The question was at which biaxial strain in its plane the ionisation energy of PtSnSe4 (single layer) reaches 5.531 eV, within 0.010 eV. I answered it with PBEsol calculations in VASP. The setup allows runs at -1.2, 0, +1.2 and +2.4 %, but not at any other setting.

The run at 0 % came first, with 5.437 eV.

It came out too low. To find out which way to go, I ran +1.2 % as well and got 5.526 eV.

Since that falls inside the tolerance, no further runs were needed. In total it took two runs.